# Which share of As replaced by Sb gives the wanted volume per atom for ZnSiAs2 (I-42d)

The volume per atom of ZnSiAs2 (I-42d) should come to 25.76 Å³, within 0.30 Å³. The question is which share of As replaced by Sb achieves this. Runs with r2SCAN in the unnamed plane-wave code are used to find out. The search is limited to 0, 25, 50, 75 and 100 %. Runs cannot be made at any other setting.

First run: at 0 %, the value is 21.46 Å³.

Run one sat at the edge of the available settings. It came out too low. The remaining candidates all lie on one side. Next is 25 %. Its value is 22.88 Å³.

A linear estimate from the last two runs points to about 76 %. The closest setting that can be used is 75 %. The result there is 25.86 Å³.

This is within the tolerance. The search ends.